The target is a density of 5.91 g/cm³ for SrZrN2 (R-3m), with a tolerance of 0.02 g/cm³. The biaxial strain in the (0001) plane is varied between runs, each calculated with PBEsol in VASP. At settings other than 0, +1.2, +2.4 and +3.6 %, no runs could be done.

Starting at 0 %, one obtains 6.01 g/cm³. The current result is too high, and stretching a crystal usually lowers its density. This fixes the side on which the next setting is chosen. At +1.2 % the calculation gives 5.90 g/cm³. This lies within the tolerance, and the search ends after two runs. By interpolation between the runs, the setting that gives exactly 5.91 g/cm³ is about +1.09 %.